### The band gap of SnSeS (single layer) as a function of strain along the line at right angles to a shortest lattice vector under uniaxial stress

Using FLEUR MaX-R8.1 with WC, we search for the strain along the line at right angles to a shortest lattice vector under uniaxial stress giving SnSeS (single layer) a band gap of 0.733 eV, within 0.006 eV. Prior to these calculations, each structure was relaxed using PBE. We can run at 0, +0.75, +1.5 and +2.25 % only.

First, at +2.25 %: 0.656 eV. Starting from an extreme setting left just one direction open once the first value proved too low. Next in line is +1.5 %, which yields 0.693 eV. Next, a linear estimate: about +0.69 %. The nearest available setting is +0.75 %, and it gives 0.732 eV. Since this falls within the tolerance, no further run is needed.